To find an electron affinity of 4.5 eV, within 0.1 eV, among 11 sheets that contain bromine, I ran PBE+D3(BJ) calculations in the unnamed code for one candidate after another.

Earlier calculations provide the band gap for every candidate, as shown in the following table.

| candidate | form | band gap (eV) |
|---|---|---|
| CrBr2 | 4 layers | 0.258 |
| HfBrN | 2 layers | 2.122 |
| NaLiNb2Br12 | single layer | 1.485 |
| LiBiBr2Cl2 | 3 layers | 2.655 |
| AlBr3 | 3 layers | 3.710 |
| AuBr | 2 layers | 1.678 |
| CaHBr | 2 layers | 4.165 |
| CdBr2 | parallel, Br over Cd | 3.063 |
| IrBr3 | single layer | 1.779 |
| CaCdBr4 | 2 layers | 3.246 |
| Nb2SeS3Br4 | 2 layers | 1.231 |

Among sheets that contain bromine, a larger band gap has generally gone together with a smaller electron affinity in earlier results. The selection here is guided accordingly.

The calculation for CaCdBr4, the first candidate, gives 4.1 eV.

That is too low, so the next candidate should have a smaller band gap: LiBiBr2Cl2, at 2.655 eV. It gave 4.1 eV.

The value is too low. Moving to a smaller band gap, the next candidate was IrBr3, with 1.779 eV, and it gave 3.9 eV.

The result for IrBr3 moved away from the target, against the rule of thumb, so the band gap is evidently not all that counts. Since the result is below the target, I chose a crystal with a smaller band gap, namely CrBr2 (0.258 eV), which gave 4.5 eV.

This crystal is therefore the one that was sought.